**Locating the strain along [001] under uniaxial stress at which YSc2InN4 (P2/m) attains a given mean nearest-neighbour distance**

Using r2SCAN in VASP 6.6.1, we determined the strain along [001] under uniaxial stress required for the mean nearest-neighbour distance of YSc2InN4 (P2/m) to equal 2.2822 Å within 0.0008 Å. Runs are available at -1, -0.5, 0, +0.5 and +1 % and at no other settings.

The first calculation, at 0 %, gave 2.2927 Å. The current result was too high, and given that stretching a crystal usually moves its atoms apart, the appropriate next setting was -0.5 %. This run returned 2.2879 Å. The last two results, joined by a straight line, point to about -1.09 %. A calculation at the nearest available setting, -1 %, gave 2.2825 Å. The result is within the tolerance, and no further runs were needed. In total the search took three runs.

The table below lists all runs described above in the order in which they were carried out.

| strain (%) | mean nearest-neighbour distance (Å) |
|---|---|
| 0 | 2.2927 |
| -0.5 | 2.2879 |
| -1 | 2.2825 |